# Setting the strain normal to the plane of Cd (hcp) by biaxial strain in the (10-10) plane

The target is a strain normal to the plane of −0.825 % for Cd (hcp), within 0.090 %. To find the biaxial strain in the (10-10) plane that gives it, runs with r2SCAN in the unnamed code were made. For this search, the permitted settings are -1.5, -0.75, +0.75 and +1.5 % and no others.

Starting at +0.75 %, the calculation yields −0.430 %. So far the value is too high. Since a crystal that is stretched in a plane usually gets thinner across it, the next setting lies on the side that corrects this, and +1.5 % gives −0.829 %. This lies within the tolerance, and the search ends here.